Among 15 crystals of space group C2/m that contain bromine, we look for one with a mean nearest-neighbour distance of 2.406 Å ± 0.030 Å. Candidates are calculated one by one with PBE+D3(BJ) in the unnamed code.

Already known for every candidate is its mean atomic mass:

| candidate | mean atomic mass (u) |
|---|---|
| NbS2Br2 | 63.4 |
| IrBr3 | 108.0 |
| Ti3Br4Cl2F6 | 43.2 |
| NbBr4 | 82.5 |
| LiAsBr4 | 66.9 |
| BiBr | 144.4 |
| Sb4As3Br3 | 95.2 |
| Sb7Br3 | 109.2 |
| NbSe2Br2 | 82.1 |
| CuBr2 | 74.5 |
| Bi7Br3 | 170.3 |
| CrBr2 | 70.6 |
| CuAsBr4 | 76.3 |
| Ti3Br2Cl4F6 | 37.3 |
| SbBr3 | 90.4 |

The choice uses a trend from earlier results for crystals of space group C2/m that contain bromine: where the mean atomic mass is higher, the mean nearest-neighbour distance is mostly larger.

First candidate: CuAsBr4, with 2.636 Å.

The result is above the target. A lower mean atomic mass is needed, so Ti3Br4Cl2F6 (43.2 u) comes next and gives 2.108 Å.

By a straight line through the last two points, the target lies near a mean atomic mass of 61.9 u. NbS2Br2, with 63.4 u, comes closest and gives 2.395 Å.

That is the crystal we were looking for, found after three runs.